Which strain along [001] under uniaxial stress brings the volume per atom of Cu2HgSnSe4 (I-42m) to 24.99 Å³, within 0.02 Å³? PBEsol calculations in CP2K are made at several settings to find out. The available settings are limited to 0, +1.5, +3 and +4.5 %.

A first calculation at 0 % yields 24.82 Å³.

It is known that stretching a crystal usually gives it more volume. The value so far being too low, +1.5 % was chosen next and gave 24.89 Å³.

A linear estimate from the last two results puts the target near +3.6 %. The closest setting is +3 %, which gives 24.96 Å³.

The last step went the right way but not far enough, so the next run is at +4.5 %. It gives 25.04 Å³.

Between the adjacent settings +3 % and +4.5 %, the result passes the target of 24.99 Å³. Both values miss the tolerance. The best available is +3 %, giving 24.96 Å³. Interpolating linearly, the target would be reached at about +3.6 %.